A search over biaxial strain in the (0001) plane for a chosen volume per atom of ScBiO3 (R3c)

This search concerned the biaxial strain in the (0001) plane needed for ScBiO3 (R3c) to reach a volume per atom of 13.88 Å³, within 0.01 Å³. The volume per atom was calculated with PBE, using SIESTA 5.4.2. The calculations were restricted to the settings -1.5, -1, -0.5 and 0 %, and no other values were accessible.

A first run was made at 0 % and gave 14.04 Å³.

Because stretching a crystal usually gives it more volume, and the value obtained so far was too high, the appropriate next setting was -1 %. It gave 13.89 Å³. Since this fell within the tolerance, the search stopped after two runs.